The biaxial strain in the (0001) plane required for a prescribed Fermi velocity in ZrTe (WC type)

At which biaxial strain in the (0001) plane does ZrTe (WC type) attain a Fermi velocity of 2.673 ×10⁵ m/s within 0.010 ×10⁵ m/s? I address this question with PBE in CP2K 2026.2. For this question I was limited to -0.75, 0, +0.75 and +1.5 %.

A first calculation at -0.75 % results in 2.611 ×10⁵ m/s. My first result, obtained at one limit of the settings, was below the target. With only one direction left to explore, I ran +0.75 % next and obtained 2.804 ×10⁵ m/s. The last two runs, joined by a straight line, put the target at roughly -0.27 %. At 0 %, the nearest available setting, I find 2.675 ×10⁵ m/s. This matches the target of 2.673 ×10⁵ m/s within the tolerance, so I stopped the search after three runs.